To identify which of 10 crystals that contain arsenic reaches a Debye temperature of 235.38 K within 10.00 K, the Debye temperature is calculated candidate by candidate with LAK as implemented in VASP.

The following table gives the mean atomic mass of every candidate, which is known in advance.

<table>
<tr><th>candidate</th><th>mean atomic mass (u)</th></tr>
<tr><td>BAs (zinc blende)</td><td>42.87</td></tr>
<tr><td>GaAs (zinc blende)</td><td>72.32</td></tr>
<tr><td>Al2InAsP2 (P3m1)</td><td>50.94</td></tr>
<tr><td>InAs (zinc blende)</td><td>94.87</td></tr>
<tr><td>Al3As2P (I-4m2)</td><td>43.63</td></tr>
<tr><td>Ca3SbAs (Pmm2)</td><td>63.38</td></tr>
<tr><td>Mg3As2 (P-3m1)</td><td>44.55</td></tr>
<tr><td>K2Ca2BiAs (P4mm)</td><td>73.71</td></tr>
<tr><td>AlInAs2 (P-4m2)</td><td>72.91</td></tr>
<tr><td>Al4AsP3 (P-43m)</td><td>34.47</td></tr>
</table>

Earlier results indicate that, within crystals that contain arsenic, the Debye temperature mostly falls as the mean atomic mass rises: those with a higher mean atomic mass have a lower Debye temperature. The search was directed on this basis.

A value of 709.05 K is found for the first candidate, BAs.

The value is too high, and InAs, having a higher mean atomic mass of 94.87 u, is therefore examined. It gives 239.74 K.

This crystal meets the target within the tolerance and is thus the one being looked for.